# Finding a crystal with a target formation energy among crystals of space group I-42m

Among 15 crystals of space group I-42m, find one with a formation energy of -0.98 eV/atom (tolerance 0.10 eV/atom). Calculations: PBEsol in VASP, one candidate per run. Each candidate's volume per atom, from earlier calculations:

```
candidate   volume per atom (Å³)
Al2GaInP4                 21.461
Au2HgGeS4                 22.268
TiCu4S4                   16.708
KLaZr2O6                  13.682
Li2HgSiTe4                29.715
Ba6SiSnO10                17.490
ZrMnIn2Te4                29.477
CaAg2SiO4                 13.206
GaInTl2Se4                26.269
Zr2HfGeO8                 10.777
Al2GaBN4                   9.354
Cu2HgSiSe4                22.132
K3TaO8                    14.986
ZrHf2TiSe8                22.860
ZnGa2GeN4                 11.330
```

Going by past results for crystals of space group I-42m, those with a larger volume per atom mostly show a higher formation energy, and the candidate is chosen accordingly.

I started with Ba6SiSnO10. Its formation energy comes out as -2.64 eV/atom. As the value fell short of the target, GaInTl2Se4, whose volume per atom is larger at 26.269 Å³, was calculated next and gave -0.51 eV/atom. Linear estimate: the target sits at a volume per atom near 24.332 Å³. Of the remaining candidates, ZrHf2TiSe8 (22.860 Å³) is closest, giving -1.01 eV/atom. It matches -0.98 eV/atom, which ends the search after three runs.